At which strain along [110] under uniaxial stress does the mean nearest-neighbour distance of BaSrTi2O6 (P4/mmm) reach 2.1071 Å, within 0.0006 Å? This is answered here by calculations with PBEsol in VASP 6.6.1. For reference, the available settings are -2.4, -1.6, -0.8 and 0 %, and no others.

At 0 %, the first calculation yields 2.1191 Å.

The current value is too high. From physics, stretching a crystal usually moves its atoms apart, so the search steps to −1.6 %. This gives 2.1125 Å.

The last two points define a straight line that meets the target at about −2.91 %. At −2.4 %, the closest available setting, the value is 2.1073 Å.

The result meets the target within the tolerance, which ends the search after three runs.